This entry documents a search among 12 crystals that contain cobalt for a formation energy of -1.327 eV/atom (tolerance 0.050 eV/atom), evaluating candidates individually with PBE in VASP.

For reference, the mean nearest-neighbour distances of the candidates, taken from earlier calculations, are as follows.

\begin{tabular}{lr}
\hline
candidate & mean nearest-neighbour distance (Å) \\
\hline
AlCo4CuSe8 (F-43m) & 2.40 \\
CoNi4Cu (Cm) & 2.47 \\
ZrCo6Mo (Pmm2) & 2.48 \\
Al3CoNiCu (P3m1) & 2.49 \\
TaNbCo4 (F-43m) & 2.51 \\
MnCo (CsCl type) & 2.47 \\
Mn4Fe3CoPt4 (Pmm2) & 2.66 \\
CdCo2O3 (P3m1) & 1.99 \\
Co2NiPt (Pmmm) & 2.47 \\
CrFeCoO4 (Imma) & 1.96 \\
Co2ReMoP2 (Pmn2\_1) & 2.24 \\
CrCoO3 (R3c) & 1.93 \\
\hline
\end{tabular}

In earlier results for crystals that contain cobalt, the formation energy was mostly higher when the mean nearest-neighbour distance was larger. This tendency is used to select among the candidates.

The search starts with AlCo4CuSe8, which gives -0.377 eV/atom.

To bring the result down, a crystal with a smaller mean nearest-neighbour distance is chosen, namely CrCoO3 at 1.93 Å, and it yields -1.504 eV/atom.

A straight line through the last two results puts the target at a mean nearest-neighbour distance of about 2.00 Å. Of the remaining candidates, CdCo2O3 comes nearest (1.99 Å) and gives -0.727 eV/atom.

A linear estimate from the last two results places the target near a mean nearest-neighbour distance of 1.94 Å. The closest remaining candidate is CrFeCoO4, at 1.96 Å, which yields -1.361 eV/atom.

With this result the target of -1.327 eV/atom is met within the tolerance, and this crystal is therefore the answer.